## Finding a crystal with a given change in volume per atom among silver-doped crystals

Which of 15 silver-doped crystals has a change in volume per atom of -0.6 %, within 0.1 %? We answer this one candidate at a time. Each calculation uses r2SCAN in the unnamed code. Each candidate's distance to the site's neighbours was calculated before. The values are listed here.

| candidate | crystal structure | defect | mean distance to neighbours (Å) |
|---|---|---|---|
| Li7Mg | P-6m2 | Ag-doped, cell of 48 atoms | 2.95 |
| Al2CoO4 | spinel | Ag-doped, cell of 56 atoms | 2.14 |
| In3Au4Sn3 | P3m1 | Ag-doped, cell of 30 atoms | 2.87 |
| ZnTe | wurtzite | Ag-doped, cell of 36 atoms | 2.74 |
| BaYCuS3 | Cmcm | Ag-doped, cell of 36 atoms | 2.53 |
| TaC | rock salt | Ag-doped, cell of 54 atoms | 2.35 |
| InPd | CsCl type | Ag-doped, cell of 32 atoms | 2.89 |
| SrCuO2 | P4/mmm | Ag-doped, cell of 32 atoms | 2.10 |
| NiPdSi2 | Pmn2_1 | Ag-doped, cell of 32 atoms | 2.63 |
| Al4CuPt3 | R3 | Ag-doped, cell of 32 atoms | 2.67 |
| MgTa2O6 | P4_2/mnm | Ag-doped, cell of 36 atoms | 2.24 |
| InCuTe2 | I-42d | Ag-doped, cell of 32 atoms | 2.76 |
| ZrWMo2Si4 | Pmm2 | Ag-doped, cell of 32 atoms | 2.58 |
| In2S3 | R-3c | Ag-doped, cell of 40 atoms | 2.61 |
| CdCu2SnTe2Se2 | Fmm2 | Ag-doped, cell of 32 atoms | 2.70 |

Earlier results for silver-doped crystals show a pattern. Those with a larger distance to the site's neighbours mostly have a smaller change in volume per atom. This guides the choice.

Ag-doped Al2CoO4 is calculated first. Its change in volume per atom is 1.3 %. The value is too high. We choose Ag-doped NiPdSi2, whose distance to the site's neighbours is larger, at 2.63 Å. It returns 0.8 %. This is too high. So a crystal with a larger distance to the site's neighbours comes next. That is Ag-doped Li7Mg, with a distance to the site's neighbours of 2.95 Å. It gives -2.0 %. The last two results define a straight line. It reaches the target at a distance to the site's neighbours of roughly 2.79 Å. The nearest candidate left is Ag-doped InCuTe2, at 2.76 Å, which gives 1.5 %. The linear estimate from the last two results is a distance to the site's neighbours of about 2.87 Å. The closest remaining candidate is Ag-doped In3Au4Sn3, with 2.87 Å. Its result is 0.1 %. A linear estimate asks for a distance to the site's neighbours of about 2.93 Å. Of the remaining crystals, Ag-doped InPd is nearest, with 2.89 Å. This gives -0.6 %. That is the crystal we wanted. The search took six runs.